Target: a lattice parameter c of 20.3371 Å for Al2SbAs (R3m), to within 0.0200 Å. Variable: share of As replaced by P. Calculations: PBEsol, VASP 6.6.1. Calculations are available only at 0, 25, 50, 75 and 100 %.

An initial calculation at 0 % gives 20.5753 Å. Run 1 was placed at a boundary setting and returned a value above the target. All remaining candidates lie on one side of it. The next run, at 25 %, returned 20.4893 Å.

By a linear estimate from the two latest runs, the target lies at about 69 %. The run is made at 75 %, the nearest possible setting, and gives 20.3242 Å. This is within the tolerance of the target, and the search ends.